The aim was to find the biaxial strain in the (0001) plane that brings the maximum zone-centre phonon frequency without LO shift of Zr3Te2S (R32) to 243.59 cm⁻¹, within 0.50 cm⁻¹. I calculated it with PBE in VASP. My runs can be set up at -0.8, 0, +0.8 and +1.6 % and nowhere else.

The first run, at +1.6 %, gives 240.21 cm⁻¹. My first run used a setting at one end of the range, and its value came out too low. That leaves only the settings on one side, so I ran +0.8 % next. It gives 243.53 cm⁻¹. This is within the tolerance, so I ended the search here.